Matching a wanted change in volume per atom among point defects in crystals that contain niobium

Among 12 point defects in crystals that contain niobium, we search for one with a change in volume per atom of 0.9 %, within 0.2 %, calculating each candidate in turn with PET-OMat-S+D3(BJ) in UPET. The table below shows the distance to the site's neighbours of every candidate, taken from earlier calculations.

| candidate | crystal structure | defect | mean distance to neighbours (Å) |
|---|---|---|---|
| LiNbO3 | R3c | W-doped, cell of 40 atoms | 1.9611 |
| NbInO4 | P2/c | Si-doped, cell of 24 atoms | 1.8696 |
| GdNbO4 | C2/c | 12.5% N | 1.9874 |
| NbS3 | P-1 | 12.5% Zr | 2.6089 |
| NbSeSBr2 | C2/m | As-doped, cell of 30 atoms | 2.3240 |
| TaNbO5 | P1 | Ti-doped, cell of 42 atoms | 1.9249 |
| NbVO5 | Cm | Hf-doped, cell of 28 atoms | 2.0112 |
| TaNbAsP | Pc | Mo-doped, cell of 32 atoms | 2.5319 |
| LaNbO4 | I4_1/a | Y-doped, cell of 24 atoms | 2.3919 |
| K2NbBiO6 | Fm-3m | Zr-doped, cell of 40 atoms | 2.1119 |
| KLiTaNbO6 | R3 | Ba-doped, cell of 40 atoms | 2.8363 |
| NbZn2BiN4 | Pm | Sn-doped, −0.75% biaxial strain in the (010) plane, cell of 32 atoms | 2.1869 |

The search draws on a trend in earlier results for point defects in crystals that contain niobium. Those with a larger distance to the site's neighbours mostly show a larger change in volume per atom.

The search starts with GdNbO4 with 12.5% N. Its change in volume per atom is 0.6 %. Since the value lies below the target, we choose Zr-doped K2NbBiO6 for its larger distance to the site's neighbours, 2.1119 Å. Its result is -0.3 %. Against expectation, Zr-doped K2NbBiO6 takes the result further from the target. The distance to the site's neighbours clearly does not settle everything, and the search goes on. Since the value lies below the target, we choose As-doped NbSeSBr2 for its larger distance to the site's neighbours, 2.3240 Å. Its result is 0.4 %. A linear estimate places the target at a distance to the site's neighbours of about 2.4755 Å. The candidate nearest to that is Mo-doped TaNbAsP, at 2.5319 Å, and it gives -0.6 %. The value for Mo-doped TaNbAsP moves the wrong way. Other factors besides the distance to the site's neighbours are at work, so we keep searching. Since the value lies below the target, we choose Ba-doped KLiTaNbO6 for its larger distance to the site's neighbours, 2.8363 Å. Its result is 3.4 %. A straight line through the last two results puts the target at a distance to the site's neighbours of about 2.6460 Å. Of the remaining candidates, NbS3 with 12.5% Zr comes nearest with 2.6089 Å, and it gives 0.8 %. With that, the search finds its crystal and ends.